Target: a formation energy of -0.60 eV/atom, within 0.08 eV/atom, among 12 crystals of four elements. Candidates are calculated sequentially with LDA in VASP. The candidates and their mean nearest-neighbour distance, as found in earlier calculations, are as follows.

```
candidate,structure,mean nearest-neighbour distance (Å)
Ca2ZrPbO6,P4/mmm,2.2090
CdCuW2O8,P2,1.8859
LuCoTeSe,P3m1,2.5549
TaCuRh3W,R3m,2.5301
Ba4ZrPb3O12,Im-3m,2.2713
NaAg2PS4,P-42c,2.2331
HfCrW2N2,P4mm,2.0934
FeCoC2O6,R-3,1.4418
YInAg2Te4,P222_1,2.7539
AlAgC2O6,R-3,1.4568
NiPd2PtSi4,Pm,2.3602
YAlGaN3,P3m1,2.1450
```

The search draws on a trend seen in earlier results for crystals of four elements, where a larger mean nearest-neighbour distance mostly comes with a higher formation energy.

For the first candidate, YAlGaN3, the result is -1.18 eV/atom.

Since the value is too low, TaCuRh3W is tried next because of its larger mean nearest-neighbour distance of 2.5301 Å. Its result is 0.01 eV/atom.

Drawing a straight line through the two most recent results points to a mean nearest-neighbour distance near 2.3327 Å. We therefore try NiPd2PtSi4 (2.3602 Å) and obtain -0.64 eV/atom.

That matches the target within the tolerance, and the search stops.